Which of 14 crystals that contain yttrium has an elastic constant C13 of 106.3 GPa, within 2.0 GPa? The elastic constant C13 is calculated for one candidate at a time with MACE-MPA-0 in MACE 0.3.16. The table lists the mean nearest-neighbour distance of each candidate as obtained in earlier calculations.

| candidate | mean nearest-neighbour distance (Å) |
|---|---|
| YAlN2 (R-3m) | 2.209 |
| Y2ScGaN4 (R-3m) | 2.298 |
| LaYCu2Sb4 (P4mm) | 2.923 |
| Y4InN5 (R-3m) | 2.429 |
| YGaIn2O6 (P-6m2) | 2.106 |
| Y2GaInO6 (P-3m1) | 2.197 |
| La2YScO6 (P3m1) | 2.299 |
| Y4AlN5 (R-3m) | 2.364 |
| YHf2TaO8 (I-4) | 2.013 |
| YAlIn2N4 (I-4) | 2.035 |
| LuYHg6 (R-3m) | 3.087 |
| YScBi2O6 (R3) | 2.208 |
| Y2AlInO6 (R3) | 2.041 |
| LaYO3 (P3m1) | 2.343 |

The choice is guided by earlier results for crystals that contain yttrium, in which the elastic constant C13 is mostly lower where the mean nearest-neighbour distance is larger.

For YGaIn2O6, the first candidate, the elastic constant C13 comes out as 91.2 GPa. Too low, so the search turns to a smaller mean nearest-neighbour distance, choosing YAlIn2N4 (2.035 Å), which gives 105.2 GPa. This crystal meets the criterion, and the search concludes after two runs.